The task is to find a crystal with a transverse speed of sound of 1.82 km/s among 10 crystals that contain lithium. A result within 0.07 km/s counts. We run PBEsol in VASP, one candidate at a time.

Earlier calculations give the mean nearest-neighbour distance of each candidate. They are listed below.

```
candidate,structure,mean nearest-neighbour distance (Å)
LiSiBSe4,I-4,2.1671
LiAgSe,half-Heusler,2.6610
LiZnP,half-Heusler,2.4580
Li4BrN,R-3m,2.0994
Li2Cu2TeSe,P4mm,2.5993
LiLuF4,P2/c,1.9649
LiBr,zinc blende,2.5144
Li2Be2SbAs,P-6m2,2.4866
LiZnN,P2_1/c,1.9502
Li4SeS,R-3m,2.4776
```

Among crystals that contain lithium, a larger mean nearest-neighbour distance mostly goes with a lower transverse speed of sound. This guides our choice. Our first calculation is for LiZnN. It gives 3.25 km/s. Too high, so the next pick has a larger mean nearest-neighbour distance. That is LiZnP, at 2.4580 Å, and it comes out at 3.83 km/s. With LiZnP, we got further from the target, not closer. The rule of thumb failed here. Other factors matter besides the mean nearest-neighbour distance. The search continues. Since the value exceeds the target, the next candidate should have a larger mean nearest-neighbour distance. This is LiAgSe, at 2.6610 Å, which yields 1.85 km/s. That is our crystal. In total we made three runs.